# Searching crystals of space group Pmm2 for a chosen mean nearest-neighbour distance

The question here is which of 12 crystals of space group Pmm2 has a mean nearest-neighbour distance of 1.98 Å, within 0.02 Å. The mean nearest-neighbour distance is calculated one candidate at a time with SevenNet-0 in SevenNet 0.13.0.

Before the search starts, the mean atomic mass of each candidate is known. The values are given below.

\begin{tabular}{lr}
\hline
candidate & mean atomic mass (u) \\
\hline
SiGe & 50.36 \\
Ba2TiRuO6 & 51.96 \\
LiHf2AlO6 & 48.69 \\
ZrNbPb2O6 & 69.45 \\
TiNbPb2O6 & 65.12 \\
Sn2SeS & 87.11 \\
HfTiSn2O6 & 55.98 \\
HfNbPb2O6 & 78.18 \\
Si5Ge6Sn & 57.91 \\
AlGaIn2As4 & 78.25 \\
ZrNb3O8 & 41.49 \\
TaNbO5 & 50.55 \\
\hline
\end{tabular}

Earlier results for crystals of space group Pmm2 show that those with a higher mean atomic mass mostly also have a larger mean nearest-neighbour distance. This was used to guide the choice of candidates. The first candidate is Ba2TiRuO6, and its mean nearest-neighbour distance comes out as 2.15 Å. Since the result is above the target, a crystal with a lower mean atomic mass is chosen next. This is ZrNb3O8, whose mean atomic mass is 41.49 u, and it gives 1.96 Å. This matches the target of 1.98 Å within the tolerance, so the search among the crystals ends here.